### Finding the biaxial strain in the (10-10) plane that gives GaIn2AsP2 (P3m1) its wanted mean nearest-neighbour distance

We ask at which biaxial strain in the (10-10) plane the mean nearest-neighbour distance of GaIn2AsP2 (P3m1) reaches 2.494 Å, within 0.002 Å, and answer this with calculations using PBEsol in VASP. We restrict the runs to 0, +1, +2 and +3 %, and no intermediate settings are computed.

Starting at 0 %, we find 2.491 Å. The current result is too low, and stretching a crystal usually moves its atoms apart. The next run therefore uses +1 % and yields 2.499 Å. The target of 2.494 Å falls between the results for 0 % and +1 %, and no setting lies between these two. Neither result is within the tolerance. The best available choice is 0 %, with 2.491 Å, while a straight line between the two results reaches the target at about +0.4 %.